The aim is to find the pressure at which the band gap of MoSe2 (P6_3/mmc) reaches 0.98 eV, within 0.02 eV. This is determined by calculations with MS1 in VASP. All structures were relaxed with r2SCAN+D3(BJ) before these calculations. Calculations are available only at the following settings: 0, 1, 2 and 3 GPa.

A first calculation at 0 GPa gives 1.03 eV. The first run used the extreme setting at one end of the available range, and its value was already too high. Only settings on one side of it could therefore bring the value down, and the next run used 1 GPa, which gave 0.95 eV. Neither 0 GPa nor 1 GPa gives a result within the tolerance of the target value, although the target of 0.98 eV lies between their results and no setting lies between them. The best available result is 0.95 eV, at 1 GPa. By linear interpolation, the target would be reached near 0.6 GPa.